# Locating a wanted density among crystals of space group C222_1

Calculations with PBE in the unnamed code search 11 crystals of space group C222_1 for a density of 3.325 g/cm³, within 0.070 g/cm³, one candidate at a time. The table below lists the mean atomic mass of each candidate, which is already known.

```
candidate,mean atomic mass (u)
SiO2,20.03
CO2,14.67
SnSiO4,35.13
SiGeO4,27.45
SiCO4,17.35
NaLiAl2O4,18.49
GeSnF4,44.56
SnO2,50.24
In3Sb2As,110.48
TiO2,26.62
BaSrSi4,56.22
```

For crystals of space group C222_1, earlier results link a higher mean atomic mass to a higher density in most cases, and the search relies on this link. We begin with GeSnF4 and obtain 3.835 g/cm³. Since the value is too high, the search moves to TiO2, whose mean atomic mass is lower at 26.62 u. Its result is 1.794 g/cm³. The linear estimate from the two latest results points to a mean atomic mass near 40.08 u. The closest remaining candidate is SnSiO4, at 35.13 u, which yields 3.333 g/cm³. With this result, the search has found the crystal it looks for.